The search concerned HfNb2Pb3O9 (Cmmm): at which biaxial strain in the (001) plane would its strain normal to the plane be 0.53 %, within 0.07 %? It was carried out with r2SCAN in VASP. Calculations could be performed at -1, -0.5, +0.5 and +1 %, and at these settings alone.

The value obtained in the first run, at -0.5 %, was 0.33 %.

The current result was too low. As a crystal that is stretched in a plane usually gets thinner across it, the setting was moved to -1 %, where the value came out at 0.67 %. The search ended without success. Between the neighbouring settings -1 % and -0.5 % the result crossed the target of 0.53 %, but both values lay outside the tolerance. The nearer of the two was -1 %, at 0.67 %, and a straight line between them gave about -0.79 % for the target.